## Screening of crystals that contain oxygen by band gap

The task is to find which of 10 crystals that contain oxygen has a band gap of 1.4 eV, within 0.1 eV. The band gap is calculated for one candidate at a time with BLYP in Quantum ESPRESSO. Prior to these calculations, all structures had been relaxed using HSE06. The mean atomic mass is already known for every candidate and is listed below.

```
candidate           mean atomic mass (u)
InGaZnO4 (R3m)                     44.85
Cu2O (Pn-3m)                       47.70
CaSi2O5 (C2/c)                     22.03
WO3 (P4/nmm)                       57.96
LiInO2 (R-3m)                      38.44
Sr3SiO (Pnma)                      61.39
Co2As2O7 (C2/m)                    34.52
CaPb2O5 (C2/c)                     66.81
NaLiCO3 (P6_3/mmc)                 14.99
ZrO2 (P4_2/nmc)                    41.07
```

Earlier results for crystals that contain oxygen show that those with a higher mean atomic mass mostly have a smaller band gap. This trend guides the choice of candidates here.

First, WO3 was calculated, giving 0.7 eV. The value lies below the target. The next calculation was for Cu2O, which has a lower mean atomic mass (47.70 u), and the result was 0.6 eV. The result for Cu2O moved away from the target, contrary to the rule of thumb. The mean atomic mass is evidently not the sole factor. The search continues. As the value is too low, the search moved to a lower mean atomic mass, choosing ZrO2 (41.07 u). The calculation gave 4.1 eV. The straight line through the two latest results met the target at a mean atomic mass of about 46.18 u, and InGaZnO4, at 44.85 u, was the nearest candidate left. It gave 1.4 eV. The result matches the target of 1.4 eV, so this is the crystal that was looked for. The search took four runs.